### Which of the crystals that contain zinc has the wanted Young's modulus

Search over 11 crystals that contain zinc for a Young's modulus of 103 GPa, within 3 GPa. Method: SevenNet-0. Program: SevenNet. One candidate per run. Formation energy for each candidate, from earlier calculations:

| candidate | structure | formation energy (eV/atom) |
|---|---|---|
| ZnCdGeSnO6 | R3 | −1.511 |
| TiZnCu2Se4 | I-42m | −0.594 |
| Mn3Zn4Cu | Im-3m | 0.068 |
| Zn6TeSe5 | P3m1 | −0.670 |
| Zn3HgSe2S2 | P3m1 | −0.586 |
| Zn2PBr | P-6m2 | −0.213 |
| ZnCdSiGeO6 | R3 | −1.786 |
| Sc2ZnO4 | spinel | −2.942 |
| Mg6ZnSn | P4/mmm | −0.071 |
| Zn4CdS5 | I-4m2 | −0.769 |
| ZnCd2O3 | P-6m2 | −1.084 |

For crystals that contain zinc, earlier results indicate that the Young's modulus is mostly lower where the formation energy is higher. The search uses this to decide which candidate to try. Starting with Zn3HgSe2S2 gives a Young's modulus of 54 GPa. That is too low. So the next candidate has a lower formation energy: ZnCdGeSnO6, with −1.511 eV/atom. It gives 101 GPa. This is the one that was looked for, with the target of 103 GPa met.